The question is at which strain along [0001] under uniaxial stress the density of NbMo7N8 (P3m1) reaches 8.984 g/cm³, within 0.004 g/cm³. We answer it with PBE calculations in GPAW 26.7.0. Only the settings -3, -2, -1 and 0 % can be used here, so any value in between has to be judged from these runs.

A first calculation at 0 % returns 8.950 g/cm³. The current value is too low, and stretching a crystal usually lowers its density. This points to -1 % as the next setting. The run gives 8.983 g/cm³. That meets the target within the tolerance, which ends the search after two runs.